**Search among crystals of four elements for a target band gap**

We search 13 crystals of four elements for a band gap of 2.556 eV, within 0.100 eV. Each candidate is calculated in turn with r2SCAN in GPAW 26.7.0.

We already have the mean atomic mass for every candidate, as follows.

| candidate | structure | mean atomic mass (u) |
|---|---|---|
| AlGaCu2Se4 | P-3m1 | 67 |
| CoPtSiGe | Pmn2_1 | 89 |
| Ti2TaSiC2 | P-6m2 | 55 |
| BaSnB2O6 | R-3 | 37 |
| GeBiSbTe4 | C2/m | 131 |
| Al5Ga3Sb4As4 | Pm | 71 |
| Sr3ZrTi2O9 | Cmmm | 40 |
| HfSnPb2O6 | P4mm | 81 |
| ZnCd3TeS3 | R3m | 78 |
| NbPbNO2 | P4/mmm | 69 |
| TaNbWC3 | I4mm | 82 |
| Sc3AlIn2N6 | Cm | 40 |
| AlAgTeS | P1 | 74 |

Among crystals of four elements, earlier results link a higher mean atomic mass to a smaller band gap in most cases. We use this to choose. We start with CoPtSiGe, which gives 0.000 eV. This is too low. A crystal with a lower mean atomic mass is next: Sr3ZrTi2O9, with 40 u. It gives 2.591 eV. This is the crystal sought. The search ends after two runs.